**Which pressure gives ZnCdSeS (P3m1) the right maximum zone-centre phonon frequency without LO shift**

At which pressure does ZnCdSeS (P3m1) reach a maximum zone-centre phonon frequency without LO shift of 277.67 cm⁻¹, within 2.00 cm⁻¹? We answer that by running PBEsol calculations in VASP. The runs are limited to 0, 2, 4 and 6 GPa, with nothing in between.

Our first run is at 4 GPa, and it comes out at 302.30 cm⁻¹. We're over the target. To see which way things go, we try 2 GPa, and that gives 290.58 cm⁻¹. From a straight line through the last two runs, the target should be around -0.2 GPa. We run at 0 GPa, the nearest available setting, and get 277.77 cm⁻¹. So we're within the tolerance, and that ends the search.